The aim here is to find the share of S replaced by Se at which LiGaS2 (I-42d) attains a transverse speed of sound of 2.64 km/s, to within 0.04 km/s. The transverse speed of sound is computed with HISS+SOC in the unnamed code. Calculations are available only at the following settings: 25, 50, 75 and 100 %.

At 100 %, the initial run returns 2.23 km/s.

A value that is too low at the very end of the range leaves only one direction open. The search accordingly moves to 50 %, where the result is 2.54 km/s.

A straight line through the last two runs reaches the target at about 34 %. The nearest available setting is 25 %, which gives 2.73 km/s.

The settings 25 % and 50 % are neighbours in the available range, and the target of 2.64 km/s lies between their results, yet neither result falls within the tolerance. The closest is 25 %, with 2.73 km/s. A straight line between the two results would reach the target at about 37 %.